Finding the strain along [1-100] under uniaxial stress that gives Se (P3_221) a target band gap

For Se (P3_221), we search for the strain along [1-100] under uniaxial stress that gives a band gap of 0.66 eV within 0.01 eV, using r2SCAN in GPAW. We take the crystal structures from relaxations carried out with PBE+D3(BJ). For this question, the data set offers runs at -4.5, -3, -1.5 and 0 % and nowhere else.

We start at -3 % and obtain 0.56 eV. That is too low, and one run does not show which way to go, so a second run follows at 0 %. It gives 0.66 eV. This value falls within the tolerance of the target, so the search ends here after two runs.